This section determines the pressure required for RbCl (rock salt) to reach a minimum direct gap of 6.199 eV within 0.040 eV. All runs were performed in Quantum ESPRESSO 7.5 at the r2SCAN level. Calculations are available only at 0, 1.5, 3, 4.5 and 6 GPa.

Starting at 0 GPa gave 5.455 eV. The first run was made at the extreme end of the available settings, and its result was too low. Only settings on one side therefore remain, and 1.5 GPa was taken next. It gave 5.694 eV. From a straight line through the last two points, the target is expected at approximately 4.7 GPa, so the nearest available setting, 4.5 GPa, was used next, giving 6.050 eV. Joining the last two results by a straight line puts the target at roughly 5.8 GPa. At 6 GPa, the nearest available setting, the result was 6.195 eV. This is within the tolerance of the target, and the search was ended after four runs.